# Finding a crystal with a given minimum direct gap among crystals with the spinel structure

Exercise: which of 14 crystals with the spinel structure has a minimum direct gap of 2.609 eV, within 0.100 eV? The minimum direct gap is calculated with r2SCAN in VASP, one candidate at a time. The table lists the volume per atom for each candidate. These values come from earlier calculations.

```json
[
  {"candidate": "MgAl2O4", "volume per atom (Å³)": 9.4},
  {"candidate": "La2CdS4", "volume per atom (Å³)": 28.9},
  {"candidate": "CaIn2O4", "volume per atom (Å³)": 14.4},
  {"candidate": "CoRh2O4", "volume per atom (Å³)": 11.0},
  {"candidate": "SiSn2N4", "volume per atom (Å³)": 11.4},
  {"candidate": "ZnRh2O4", "volume per atom (Å³)": 11.1},
  {"candidate": "CdAl2O4", "volume per atom (Å³)": 10.5},
  {"candidate": "In2CdSe4", "volume per atom (Å³)": 26.8},
  {"candidate": "MnAl2O4", "volume per atom (Å³)": 9.8},
  {"candidate": "Sc2CdS4", "volume per atom (Å³)": 22.4},
  {"candidate": "CaCo2Se4", "volume per atom (Å³)": 21.5},
  {"candidate": "MnRh2O4", "volume per atom (Å³)": 11.4},
  {"candidate": "Li2MoO4", "volume per atom (Å³)": 10.6},
  {"candidate": "Mg2SnO4", "volume per atom (Å³)": 11.2}
]
```

Earlier results for crystals with the spinel structure show that those with a larger volume per atom mostly have a smaller minimum direct gap. We use this to choose the next candidate.

The first candidate is CaCo2Se4. Its minimum direct gap comes out as 1.066 eV.

We are too low. A crystal with a smaller volume per atom should help. CaIn2O4 has 14.4 Å³ and gives 2.599 eV.

This crystal is the one we were looking for.